A search through crystals that contain barium for a given elastic constant C33

Which of 15 crystals that contain barium has an elastic constant C33 of 81.22 GPa, within 10.00 GPa? To find out, the elastic constant C33 is calculated with PBEsol in VASP, one candidate at a time.

Each candidate's formation energy has been calculated before, and those values are collected below.

| candidate | structure | formation energy (eV/atom) |
|---|---|---|
| Ba2AuClO2 | R-3m | -2.14 |
| BaPH | R3m | -0.78 |
| BaMg2P2 | P-3m1 | -0.96 |
| Ba3ZnP2O | P4/mmm | -1.25 |
| BaZnC2O6 | R-3m | -1.90 |
| BaSrBiCl | P4/mmm | -1.50 |
| BaSrHgAs2 | P3m1 | -0.80 |
| Ba2SbCl | R-3m | -1.63 |
| Ba2NiPtO6 | P3m1 | -1.72 |
| Ba3ZrSn2O9 | P-3m1 | -2.69 |
| Ba3ZrHf2O9 | P4/mmm | -3.46 |
| Ba2ZrTiO6 | P4mm | -3.31 |
| Ba2TaAlO6 | P4/mmm | -3.06 |
| BaPd2Bi2 | P4/mmm | -0.50 |
| BaCaTi2O6 | P4/mmm | -3.21 |

In earlier calculations on crystals that contain barium, a higher formation energy has mostly been accompanied by a lower elastic constant C33, which gives the search a sensible direction.

The calculation begins with Ba2TaAlO6 and returns 248.16 GPa.

The value lies above the target. A higher formation energy is needed, and BaSrBiCl, with -1.50 eV/atom, gives 79.80 GPa.

The result sits close enough to the target to settle the matter, and the search ends with this crystal after two runs.